**Determination of the pressure that gives Y2TaNbO8 (Immm) a specified band gap**

The aim is to determine at which pressure the band gap of Y2TaNbO8 (Immm) reaches 2.366 eV, within 0.010 eV. This is addressed with calculations at the PBE level in GPAW 26.7.0. Calculations are available only at 0, 5, 10 and 20 GPa.

Initially, a run is made at 0 GPa. It returns 2.312 eV. A value that is too low at the very edge of the range leaves only one direction open. Accordingly, 5 GPa is tried next, with a result of 2.368 eV. This satisfies the tolerance. The search therefore ends, having required two runs in total. If interpolated between the runs, a value of exactly 2.366 eV is obtained at approximately 4.82 GPa.